# Selection of a crystal with a given shear modulus from crystals that contain sulfur

Sought is a crystal among 8 crystals that contain sulfur whose shear modulus is 25 GPa (within 1 GPa). Candidates are calculated one after the other with SOGGA, using VASP.

Values of mean nearest-neighbour distance, known for each candidate from previous calculations, are summarised in the following table.

```
candidate  structure  mean nearest-neighbour distance (Å)
Hg2SeS            Cm                                2.568
In4SeC2S         I-4                                2.285
Al4SeC2S         I-4                                2.074
Lu4SeS3        Pm-3m                                2.680
HgS         wurtzite                                2.535
MgZn2SeS2      I-4m2                                2.366
W2S5O         I4/mmm                                2.164
Zn2BeSeS2      I-4m2                                2.245
```

The candidates were chosen with the help of a trend seen in earlier results for crystals that contain sulfur: where the mean nearest-neighbour distance is larger, the shear modulus is mostly lower.

A first calculation for HgS yields 16 GPa. Since the value is too low, a smaller mean nearest-neighbour distance is looked for. MgZn2SeS2 (2.366 Å) is chosen and gives 25 GPa. The search ends with MgZn2SeS2, where 25 GPa is found, after two runs in all.